The question is at which strain along [11-20] under uniaxial stress the density of CdSe (wurtzite) reaches 5.717 g/cm³, within 0.008 g/cm³. Calculations with Stillinger-Weber in LAMMPS answer it. Calculations are available only at -1.5, 0, +1.5 and +3 %, so the answer must be chosen from these settings.

In the first run, at 0 %, the value obtained is 5.740 g/cm³.

Because stretching a crystal usually lowers its density, a value that is too high calls for a move to +3 %. That setting gives 5.656 g/cm³.

A linear estimate from the last two results puts the target at about +0.8 %, so the run is made at +1.5 %, the closest setting available, and gives 5.698 g/cm³.

The target of 5.717 g/cm³ falls between the results for the neighbouring settings 0 % and +1.5 %, yet both miss it by more than the tolerance. The nearest result is 5.698 g/cm³ for +1.5 %. Linear interpolation places the target at about +0.8 %.